This section traces a search for the biaxial strain in the (111) plane at which the band gap of Ba2ZrPbO6 (Fm-3m) equals 4.76 eV, within 0.01 eV, based on PBE0@PBE calculations performed in GPAW 26.7.0. The structures used here had previously been relaxed with r2SCAN. Calculations are available only at the following settings: -1.5, -0.75, 0, +0.75 and +1.5 %.

Starting at -1.5 %, the result is 4.79 eV. Starting from an end setting, the search obtained a value above the target, so only settings on the opposite side remain under consideration. Of these, 0 % is taken next and gives 4.65 eV. The target lies between the results at -1.5 % and 0 %, so the next run is at -0.75 %, between the two. It gives 4.74 eV. It is not possible to reach 4.76 eV within the tolerance with the available settings. The two neighbouring settings -1.5 % and -0.75 % give results on either side of it, the closer being -0.75 % at 4.74 eV. Taking a straight line between them, the target would correspond to about -1.05 %.

All runs mentioned in this section appear in the table below, listed chronologically.

| strain (%) | band gap (eV) |
|---|---|
| -1.5 | 4.79 |
| 0 | 4.65 |
| -0.75 | 4.74 |